### Tuning the minimum direct gap of BaTiFe2O6 (R3) by strain along [0001] under uniaxial stress

At which strain along [0001] under uniaxial stress does the minimum direct gap of BaTiFe2O6 (R3) come to 1.67 eV, to within 0.01 eV? Calculations with r2SCAN in GPAW 26.7.0 are used to find out. Only the settings -1, 0, +1 and +2 % can be run.

The search starts at 0 %, with a result of 1.62 eV.

The value lies below the target. To fix the direction, a further run at −1 % is made. It gives 1.67 eV.

This meets the target of 1.67 eV within the tolerance, and the search stops here.